I want to find the pressure at which HfTiNb2O8 (Pm) has a lattice parameter c of 9.55 Å, within 0.01 Å. For this, I run PET-MAD-S 1.6 calculations in UPET. The protocol allows runs at 0, 2, 4 and 8 GPa and at no other settings.

I start at 0 GPa. The result is 9.58 Å.

The result so far is too high. Since pressure usually shortens the lattice parameters, I move to 4 GPa, which gives 9.52 Å.

From a straight line through the last two results, I expect the target near 2.0 GPa. At 2 GPa, the nearest setting I can use, the result is 9.55 Å.

This is close enough to 9.55 Å, so no further run is needed.